## Screening elemental crystals by product of resistivity and mean free path

Among 9 elemental crystals, one with a product of resistivity and mean free path of 5.7 ×10⁻¹⁶ Ω m², within 0.1 ×10⁻¹⁶ Ω m², was sought. Candidates were calculated one after another with LDA in Quantum ESPRESSO 7.5.

Each candidate's Fermi velocity, as obtained in earlier calculations, is given in the following table.

| candidate | mean Fermi velocity (×10⁵ m/s) |
|---|---|
| Mo (bcc) | 8.159 |
| Ir (fcc) | 8.156 |
| Cr (bcc) | 5.584 |
| Re (fcc) | 7.565 |
| Pt (fcc) | 4.440 |
| Rh (fcc) | 6.417 |
| V (bcc) | 4.252 |
| Ta (bcc) | 6.367 |
| Ag (fcc) | 14.346 |

Earlier data on elemental crystals linked a higher Fermi velocity with a larger product of resistivity and mean free path in most cases. This relation, limited to elemental crystals, directed the search. The first candidate was V, with a calculated product of resistivity and mean free path of 3.2 ×10⁻¹⁶ Ω m². Since the value fell short of the target, Mo was chosen for its higher Fermi velocity of 8.159 ×10⁵ m/s. Its result was 5.7 ×10⁻¹⁶ Ω m². This was the crystal sought, and the search for 5.7 ×10⁻¹⁶ Ω m² ended after two runs.